To find the pressure giving Ca (fcc) a mean nearest-neighbour distance of 3.681 Å (tolerance 0.020 Å), a series of PBE calculations was run in VASP. Settings other than 0, 2, 4 and 8 GPa cannot be run.

Run 1 at 2 GPa gives 3.782 Å. Pressure usually brings the atoms closer together, and the value so far is too high. The next run accordingly uses 8 GPa and yields 3.543 Å. A straight line through the last two points meets the target at about 4.5 GPa, so the next run is at 4 GPa, the nearest available setting. It gives 3.685 Å. This meets the target of 3.681 Å within the tolerance, and the search stops here.